My aim in this section is to find the pressure at which HfTiPb2S6 (Pmm2) attains a density of 6.197 g/cm³, to within 0.040 g/cm³. The calculations were done with PBE, using GPAW. The available data are limited to the settings 0, 2, 4 and 6 GPa.

The run at 4 GPa, with which I began, gives 6.004 g/cm³. It is known that pressure raises the density. With the current value too low, this points me towards 6 GPa, where the result is 6.186 g/cm³. With this result inside the tolerance, no further runs are needed. The search took two runs.